Choosing the pressure that gives AlGaInP3 (Cm) a wanted mean nearest-neighbour distance

The question is at which pressure the mean nearest-neighbour distance of AlGaInP3 (Cm) reaches 2.346 Å, within 0.002 Å. Calculations with PBEsol+D3(BJ) in SIESTA answer it. The only settings that can be computed are 0, 1, 2 and 4 GPa.

The first run is at 0 GPa. It gives 2.381 Å. At this point the value is too high. The relevant fact is that pressure usually brings the atoms closer together. This points to 1 GPa as the next setting. The run gives 2.371 Å. By a linear estimate, the target lies at about 3.5 GPa. We take the nearest available setting, 4 GPa. The result is 2.346 Å. The result lies within the tolerance. The search took three runs in total.

Here is the complete list of runs described above. They appear in the order in which they were carried out.

| pressure (GPa) | mean nearest-neighbour distance (Å) |
|---|---|
| 0 | 2.381 |
| 1 | 2.371 |
| 4 | 2.346 |